Calculations with PBEsol+D3(BJ), run in GPAW, are made one candidate at a time to find which of 12 crystals of space group P-3m1 reaches a minimum direct gap of 2.2 eV, within 0.1 eV. Below, the mean nearest-neighbour distance of each candidate is given as found in earlier calculations.

```
candidate  mean nearest-neighbour distance (Å)
CaMg2Sb2                                 2.876
BaCa2Sb2                                 3.168
BSe                                      1.874
CaMg2Bi2                                 2.942
Ga2SeS                                   2.392
Mg3As2                                   2.632
Li6NCl3                                  2.229
CaH2O2                                   1.250
La2O3                                    2.407
BS                                       1.812
MgH2O2                                   1.198
BaMg2Sb2                                 2.961
```

The choice here is guided by earlier results for crystals of space group P-3m1: a larger mean nearest-neighbour distance mostly comes with a smaller minimum direct gap.

First in line is CaMg2Bi2, with a calculated value of 0.8 eV. To bring the value up, the search moves to a smaller mean nearest-neighbour distance. With 2.229 Å, Li6NCl3 is chosen, and it gives 2.2 eV. With this result, the search has found its crystal after two runs.